On the pressure required for a specified lattice parameter c in CsLaTi2S6 (P-6m2)

The question considered here is which pressure brings the lattice parameter c of CsLaTi2S6 (P-6m2) to 5.55 Å, to within 0.01 Å. It is answered by calculations in Quantum ESPRESSO with PBEsol. Runs were possible at 0, 1.5, 3 and 4.5 GPa only, and the discussion below is confined to these settings.

A first run is made at 0 GPa, yielding 5.66 Å.

At 1.5 GPa, the calculation gives 5.62 Å. This setting was selected because the preceding value was too high and because pressure usually shortens the lattice parameters.

A linear estimate based on the last two runs places the target near 4.1 GPa. The closest setting that can be used is 4.5 GPa, and there the result is 5.55 Å.

This is sufficiently close to the target value of 5.55 Å, and the search ends here.